The 11 candidates are crystals that contain rhenium, and the aim is a formation energy of -0.1722 eV/atom within 0.0300 eV/atom. Calculations use r2SCAN+D3(BJ) in VASP, one candidate per run.

Values of mean nearest-neighbour distance from earlier calculations are given for each candidate in the table below.

```
candidate,structure,mean nearest-neighbour distance (Å)
ReMo3S8,P-6m2,2.3980
ReWTe2Se2,P-6m2,2.6196
Nb3ReS8,P-6m2,2.4465
VReTe2S2,P-6m2,2.5366
ReSeS,R3m,2.4284
ReMoS4,Cc,2.3760
NbReTe2S2,P-6m2,2.5952
Re2Mo2Te5S3,Pm,2.5179
ReMoSe4,P2_1/m,2.5088
TaReTe2S2,P-6m2,2.5845
ReSeS,Pm,2.4205
```

The choice was guided by earlier results for crystals that contain rhenium: where the mean nearest-neighbour distance is larger, the formation energy is mostly higher as well. The search starts with ReMo3S8, for which a formation energy of -0.8857 eV/atom is obtained. The result is too low, so a crystal with a larger mean nearest-neighbour distance is taken next: ReWTe2Se2, with 2.6196 Å. It gives -0.1707 eV/atom. This crystal matches the target, so the search is stopped. Total: two runs.